Aim: find the thickness of a film with (101) faces at which WSi2 (I4/mmm) has a surface energy of 2.195 J/m², within 0.004 J/m². Method: PBE, run in Quantum ESPRESSO 7.5. No setting other than 6, 9, 12 and 14.9 Å can be run.

At 14.9 Å, the first calculation gives 2.107 J/m². The first run used the setting at one end of the range, and its value was too low. Only settings on one side remain, so 9 Å is next. It gives 2.127 J/m². Still short of the target, so the search continues in the same direction to 6 Å, giving 2.197 J/m². This lies close enough to the target of 2.195 J/m², and the search stops after three runs.